**Finding the strain along [100] under uniaxial stress at which TiVSi2Ge2 (F222) reaches a target transverse strain**

At which strain along [100] under uniaxial stress does the transverse strain of TiVSi2Ge2 (F222) reach -0.25 %, within 0.03 %? Calculations with PBE in the unnamed code should answer this. Calculations can be done at -1.6, -0.8, +0.8 and +1.6 % and at no other setting.

The first run, at +0.8 %, gives -0.12 %.

The value so far is too high. Since a crystal that is stretched in one direction usually shrinks across it, the next setting to try is +1.6 %. It gives -0.24 %. That meets the target. At +1.6 %, the value is -0.24 %, and the search took two runs.